We searched for the share of Se replaced by Te that brought the lattice parameter b of ZrSnSe2S2 (single layer) to 6.790 Å, within 0.010 Å, using PBEsol calculations in VASP 6.6.1. Only the settings 0, 25, 50, 75 and 100 % were accessible to the calculations.

The search began with a run at 0 % and a result of 6.552 Å. The opening run sat at one end of the range of settings, and its result was too low. That left settings on one side only, and the run at 50 % that followed gave 6.644 Å. Since the last step had not gone far enough, the next run was at 75 %. The result was 6.754 Å. The result improved but still missed the target, so the search moved further, to 100 %, giving 6.812 Å. We found no available setting that gave 6.790 Å within the tolerance. The target fell between the results of the adjacent settings 75 % and 100 %, with 100 % the closer at 6.812 Å. A linear estimate put the crossing near 91 %.